Runs with HSE06 in Quantum ESPRESSO were made to find the strain along [100] under uniaxial stress at which HfTiSi2S8 (I-4m2) had a minimum direct gap of 2.069 eV, within 0.005 eV. The geometries had been relaxed with a different method, r2SCAN, prior to these calculations. Only the settings -2.25, -1.5, -0.75 and 0 % were available for the runs.

The first run, at 0 %, gave 1.975 eV. A value that was too low came from the first run, which had used the setting at the end of the range. The search therefore continued with -0.75 % on the only side left, and this run gave 2.003 eV. From the last two runs, a linear estimate placed the target near -2.52 %. The nearest available setting, -2.25 %, gave 2.067 eV. This was within the tolerance of the target, and the search ended after three runs.